We determine the pressure at which the density of Ti2AlCu (Pmmm) reaches 5.313 g/cm³ within 0.030 g/cm³, using r2SCAN calculations in VASP. Calculations are available only at the following settings: 0, 4, 8, 12 and 16 GPa.

Starting at 16 GPa, the calculation returns 5.707 g/cm³.

The current value is too high. Since pressure raises the density, the next run uses 12 GPa and gives 5.582 g/cm³.

Taking the last two results as linear gives about 3.4 GPa for the target. The nearest available setting is 4 GPa, with 5.308 g/cm³.

This meets the target of 5.313 g/cm³ within tolerance, and the search stops.